Goal: find the biaxial strain in the (001) plane at which In2Ge2O7 (Fd-3m) has a density of 7.342 g/cm³ (±0.020 g/cm³). All runs used LDA in Quantum ESPRESSO 7.5. Runs are only available at -2, -1, 0, +1 and +2 %.

The first run, at 0 %, gives 7.161 g/cm³. So far the result is too low. Because stretching a crystal usually lowers its density, the setting moves to −2 %, which gives 7.350 g/cm³.

That is close enough, so the search stops after two runs. Interpolated, the exact value 7.342 g/cm³ falls at about −1.92 %.